Among 8 sheets that contain selenium, a crystal is sought whose interlayer binding energy is 0.293 J/m², to within 0.005 J/m². For this purpose the interlayer binding energy is calculated candidate by candidate with PBE+D3(BJ) using the unnamed plane-wave code.

The layer spacing of each candidate is known from earlier calculations and is listed in the table below.

```
candidate                        form  layer spacing (Å)
InSe             parallel, Se over In               8.33
GaSe          turned 180°, Se over Ga               7.99
BiSbSe3       turned 180°, Se over Se              10.49
GeSeS            parallel, Se over Se               5.84
GaInSe2       turned 180°, Se over Se               8.85
HfSe2            parallel, Se over Se               6.70
WSeS              parallel, S over Se               6.84
ZnSnSe2    parallel, Se over a hollow               7.87
```

The selection makes use of the observation, from earlier results for sheets that contain selenium, that a larger layer spacing is mostly accompanied by a lower interlayer binding energy. For the first candidate, ZnSnSe2, the calculation gives 0.317 J/m². A crystal with a larger layer spacing is needed because the last value is too high. The choice falls on GaInSe2 (layer spacing 8.85 Å), which gives 0.195 J/m². From a straight line through the two most recent results, a layer spacing of about 8.06 Å is expected to meet the target. The next candidate is GaSe, whose layer spacing of 7.99 Å comes closest, and the result is 0.293 J/m². The result lies within the tolerance of the target, so this is the crystal that was looked for, and the search is concluded after three runs.